Selecting a crystal by formation energy among crystals that contain lead

The aim is to find, among 14 crystals that contain lead, one with a formation energy of -2.401 eV/atom, within 0.100 eV/atom. Candidates are calculated one at a time with PBE in CP2K.

The table lists the mean atomic mass of each candidate, which is already known.

```
candidate      structure  mean atomic mass (u)
TiPbSeO2          P4/mmm                 73.21
ZrAu2PbSe4          Imm2                126.03
GeSn2Pb             Pmm2                129.31
Mn2NiAuPb2           R3m                129.99
PbZrO3              P4mm                 69.28
Zr2HfPb3O9          Cmmm                 75.10
Zr2HfPb3O9        P4/mmm                 75.10
SiPbC2              P3m1                 64.83
ZnPb                R-3m                136.29
Zr2HfSi2PbO12         C2                 45.35
Sr2ZrPbO6           Pmm2                 56.97
Sc2HfPbO6         P4/mmm                 57.16
Ta3Ge2PbC2          Cmm2                114.92
Pb2SeS            P2_1/m                131.36
```

Guiding the choice here is a trend from earlier results for crystals that contain lead, in which a higher mean atomic mass mostly comes with a higher formation energy.

For the first candidate, GeSn2Pb, the result is 0.121 eV/atom. Too high. Next comes SiPbC2, whose mean atomic mass is lower at 64.83 u, and it gives 0.900 eV/atom. Against the rule of thumb, SiPbC2 lies further from the target, which shows that mean atomic mass alone does not decide. The search continues. Since the result is too high, Zr2HfSi2PbO12 is chosen for its lower mean atomic mass (45.35 u). It gives -2.578 eV/atom. The last two results, joined by a straight line, suggest a mean atomic mass near 46.34 u. Next is Sr2ZrPbO6 (56.97 u), the closest remaining, with -2.430 eV/atom. The search is complete, since this crystal's result is within the tolerance.